Objective: one of 12 crystals of two elements with an effective hole mass of 0.44 mₑ, to within 0.07 mₑ. Method: LDA in SIESTA, one candidate per run. Structural relaxation was performed with PBEsol before the property calculations.

From earlier calculations, the candidates have the following minimum direct gaps:

```
candidate        minimum direct gap (eV)
GaN (wurtzite)                      2.05
GeC (R-3m)                          1.80
Si9Ge (Cm)                          0.85
Nb2O5 (Pmm2)                        2.00
BaF2 (Pnma)                         6.88
Y2Se3 (P-3m1)                       1.48
SiO2 (P4_32_12)                     5.53
Si3Ge (Cm)                          0.61
AlAs (wurtzite)                     1.77
Si7Ge5 (Cm)                         0.39
HfO2 (Pca2_1)                       4.43
Si3Ge2 (R3m)                        0.83
```

For crystals of two elements, a larger effective hole mass is mostly found together with a larger minimum direct gap, according to earlier results. Candidates are chosen accordingly. For SiO2, the first candidate, the calculated effective hole mass is 1.87 mₑ. The next candidate, GaN, has a smaller minimum direct gap of 2.05 eV, chosen because the last result was too high. Its result is 0.41 mₑ. This crystal is therefore identified as the one sought, and no further candidates are examined.